## C (P6_3/mmc): adjusting biaxial strain in the (0001) plane to reach a wanted maximum zone-centre phonon frequency without LO shift

To see at which biaxial strain in the (0001) plane C (P6_3/mmc) attains a maximum zone-centre phonon frequency without LO shift of 1352.8 cm⁻¹, within 8.0 cm⁻¹, we run a sequence of calculations with rVV10 in the unnamed code. It is worth stating the constraint explicitly: the only settings available for runs are 0, +1, +2 and +3 %.

A first run at 0 % yields 1523.6 cm⁻¹. With the first run at one end of the range and its value too high, there is only one direction left to search. +1 % comes next and yields 1466.5 cm⁻¹. From a linear estimate based on the last two runs, the target should lie near +3.0 %. The run at +3 %, as close as the settings allow, gives 1357.0 cm⁻¹. With this the target of 1352.8 cm⁻¹ is reached within the tolerance, and the search ends after three runs.